At which biaxial strain in the (0001) plane does the volume per atom of La2O3 (P-3m1) reach 16.825 Å³, within 0.020 Å³? I answer this with PW91 calculations in SIESTA 5.4.2. Only the following settings can be used for a run: 0, +1, +2 and +3 %.

The first run, at 0 %, gives 16.699 Å³. So far the result has been too low. Stretching a crystal usually gives it more volume, which is why I chose +1 % for the next run. The result was 16.826 Å³. With that, the target is met and no further runs are needed.